**The formation energy of crystals of space group Cm that contain phosphorus and selection of a candidate with the target value**

Which of 15 crystals of space group Cm that contain phosphorus has a formation energy of -0.317 eV/atom, within 0.030 eV/atom, was determined by calculating the formation energy of the candidates one by one with MACE-MPA-0 in MACE. The following table lists the candidates together with their volume per atom, taken from earlier calculations.

| candidate | volume per atom (Å³) |
|---|---|
| In5As4P | 29.0 |
| Ga7SbAs7P | 24.2 |
| Al3In2As2P3 | 23.8 |
| Al5InAs3P3 | 22.8 |
| AlGa3SbAs2P | 24.2 |
| Al2Ga4Sb2AsP3 | 24.1 |
| AlSbP2 | 24.2 |
| YAl3P2N2 | 16.8 |
| Ga8As7P | 23.3 |
| Al6AsPN4 | 13.5 |
| Al5GaP3N3 | 15.1 |
| Ga6P5N | 18.9 |
| Ga3In3As5P | 26.3 |
| TaWMoAsP2 | 15.1 |
| AlGa3In2As3P3 | 24.0 |

The choice of the next candidate was based on earlier results for crystals of space group Cm that contain phosphorus, according to which a larger volume per atom is mostly accompanied by a higher formation energy.

The search was started with AlGa3In2As3P3, giving -0.348 eV/atom. This result is too low, so a crystal with a larger volume per atom was chosen next: Ga7SbAs7P, whose volume per atom is 24.2 Å³. It gave -0.258 eV/atom. As the value was too high, Al2Ga4Sb2AsP3 was taken next because of its smaller volume per atom of 24.1 Å³. A value of -0.336 eV/atom was obtained. Since this result lies within the tolerance, the search was concluded with this crystal.